For HfS2 (CdI2 type), the number of layers is sought at which the minimum direct gap equals 3.16 eV within 0.01 eV. All runs use HSE06@PBE in GPAW 26.7.0. Structural relaxation preceded these calculations and was done with PBE+D3(BJ). Runs exist for 1, 2, 3 and 4 layers only.

The first run, at 3 layers, gives 2.94 eV. Since one run cannot show the direction, a second is made at 4 layers after this low value. It returns 2.88 eV. Going the other way, to 1 layer, gives 3.16 eV. After three runs, the setting 1 layer meets the target of 3.16 eV with a result of 3.16 eV.